### Finding the biaxial strain in the (0001) plane that gives Ga4TeSe2S (P3m1) a chosen volume per atom

Calculations with PET-MAD-S 1.6+D3(BJ) in UPET are used to find the biaxial strain in the (0001) plane at which Ga4TeSe2S (P3m1) has a volume per atom of 23.321 Å³. A deviation of up to 0.080 Å³ is accepted. A run can be set up at -4.5, -3, -1.5 and 0 %, but not at any other setting.

The first setting is 0 %, and it gives 24.928 Å³. So far the result is too high. It is known that stretching a crystal usually gives it more volume. This points to -3 % as the next setting, which gives 23.885 Å³. A linear estimate from the last two runs points to about -4.6 %. The closest setting on offer is -4.5 %. It gives 23.315 Å³. This result is close enough to the target, so no further run is needed.